**Worked problem: a target minimum direct gap among sheets that contain bismuth**

Question: which of the 9 sheets that contain bismuth reaches a minimum direct gap of 1.1 eV, within 0.1 eV? It is answered by calculating one candidate at a time with PBE+D4 in VASP.

Earlier calculations give the following values of mean nearest-neighbour distance for the candidates.

```
candidate                           form  mean nearest-neighbour distance (Å)
Bi2Se3              parallel, Se over Se                                2.899
Bi2Te2Se                        3 layers                                3.054
Bi2Se2S          turned 180°, Se over Bi                                2.874
BiTeI                           3 layers                                3.114
Bi2Te3                          3 layers                                3.099
Bi2S3                       single layer                                2.776
BiClO                       single layer                                2.568
AlBiS3                      single layer                                2.420
BiSbSe3    parallel, Se over a deeper Se                                2.860
```

Guide for the choice: in earlier results for sheets that contain bismuth, the minimum direct gap is mostly smaller where the mean nearest-neighbour distance is larger. The first candidate is BiClO, with a minimum direct gap of 3.5 eV. To bring the value down, BiTeI is taken next, since its mean nearest-neighbour distance is larger (3.114 Å). The result is 1.0 eV. Since this result meets the target within the tolerance, this crystal is the answer.